This section determines the biaxial strain in the (010) plane at which the minimum direct gap of Zn4TeSe2S (Pm) equals 0.72 eV to within 0.02 eV, using PBE+D4 calculations in CP2K 2026.2. All values refer to crystal structures that had been relaxed with PBEsol in an earlier step. Within the present scheme, calculations are possible exclusively at -1.5, -0.75, 0, +0.75 and +1.5 %.

The first run, at 0 %, gives 0.81 eV. This is too high, and a single run does not show in which direction to move. A second run is therefore made at -1.5 %, giving 0.95 eV. A linear estimate from the last two runs gives about +0.96 %. Since +0.75 % is the nearest available setting, it is used next, yielding 0.72 eV. With this result inside the tolerance, the search ends.